# A target minimum direct gap among crystals that contain sulfur

Using PBEsol+D3(BJ) in VASP 6.6.1, the minimum direct gap is calculated candidate by candidate until one of the 10 crystals that contain sulfur comes within 0.05 eV of 0.92 eV. For the crystal structures, a prior relaxation with PBE was used.

The mean atomic mass is already known for every candidate and is listed below.

| candidate | structure | mean atomic mass (u) |
|---|---|---|
| CdZnS2 | R3m | 60 |
| Zn2SeS | P6_3mc | 60 |
| Cd2SeS | P3m1 | 84 |
| Mg6Te2SeS3 | P31m | 48 |
| Zn3TeSeS | Cm | 72 |
| Ga2SeS2 | Imm2 | 57 |
| Al2CS | R3m | 25 |
| Zn7Te2Se2S3 | Imm2 | 69 |
| ZnS | wurtzite | 49 |
| Hg5PbS6 | Pm | 117 |

The choice of candidates follows a pattern seen in earlier results for crystals that contain sulfur: a higher mean atomic mass mostly comes with a smaller minimum direct gap.

The search begins with ZnS, which gives 1.96 eV. Since the value is above the target, a candidate with a higher mean atomic mass is chosen: Cd2SeS, at 84 u. Its result is 0.57 eV. The last two results, joined by a straight line, point to a mean atomic mass near 75 u. Next is Zn3TeSeS, whose mean atomic mass of 72 u is the closest remaining. The result is 0.90 eV. This is the crystal that was looked for, so the search ends here.